The question: at which share of S replaced by Te does the gap between filled and empty levels of GeS2 (I-42d) reach 2.991 eV, within 0.030 eV? We answer it with HSE06 calculations in the unnamed plane-wave code. The setting is limited to a fixed set. It can take 0, 3.12, 5 and 12.5 %, and nothing in between.

At 3.12 %, the first run gives 3.049 eV. The value is too high. We do not yet know the direction, so we try 5 %. This gives 2.973 eV. This is within the tolerance. The search ends after two runs. Between the runs, an interpolation puts exactly 2.991 eV at about 4.55 %.